Screening of crystals of space group P2/m that contain nitrogen for density

The aim is to find, among 10 crystals of space group P2/m that contain nitrogen, one with a density of 13.56 g/cm³ to within 0.20 g/cm³. Candidates are calculated one after another using MACE-MPA-0 in MACE.

For all candidates, the mean atomic mass is known already, as listed here.

| candidate | mean atomic mass (u) |
|---|---|
| HfTiCr2N4 | 48 |
| YSc2InN4 | 44 |
| YScAlN3 | 34 |
| WMoN | 98 |
| Zr3Ti3V2C4N4 | 39 |
| ZrMo3N4 | 54 |
| ZrHf2TiN4 | 69 |
| Y2Sc2AlInN6 | 41 |
| ZrHfCN | 74 |
| Zr3Hf5N8 | 80 |

Among crystals of space group P2/m that contain nitrogen, a higher mean atomic mass has mostly gone with a higher density in earlier results. The choice of candidate follows this. The search starts with Y2Sc2AlInN6, whose density is found to be 5.49 g/cm³. A higher mean atomic mass is needed after this low result, and WMoN, at 98 u, is calculated next, giving 13.62 g/cm³. In total two runs were needed to find the crystal that was looked for.